We have 12 crystals that contain arsenic and want one whose band gap is 0.86 eV, give or take 0.05 eV. The band gap is calculated with B3PW91 in PySCF, one candidate at a time. For the geometry, we relied on structures relaxed earlier with r2SCAN. For guidance we have the mean atomic mass of all candidates, as follows:

| candidate | structure | mean atomic mass (u) |
|---|---|---|
| In2SbAs | P3m1 | 106.58 |
| Al3BiSbAs | P3m1 | 81.10 |
| SrAsH | R3m | 54.52 |
| AlGaIn2As4 | P-4m2 | 78.25 |
| In2AsP | P3m1 | 83.88 |
| Al3SbAsP | P3m1 | 51.43 |
| In4As3P | Amm2 | 89.38 |
| Al3BSb2As2 | Amm2 | 60.64 |
| Al4As3P | Amm2 | 45.46 |
| Ga4SbAs3 | P3m1 | 78.18 |
| Ga3InAs4 | Amm2 | 77.96 |
| K4CdAsP | R3m | 53.53 |

In earlier results for crystals that contain arsenic, those with a higher mean atomic mass have tended to show a smaller band gap, and we use that to choose the next candidate.

Starting with Ga3InAs4, we get a band gap of 0.97 eV.

The value is too high, so we went for Al3BiSbAs, which has a higher mean atomic mass of 81.10 u. It gives 0.88 eV.

So this is the crystal we were looking for, and the search ends after two runs.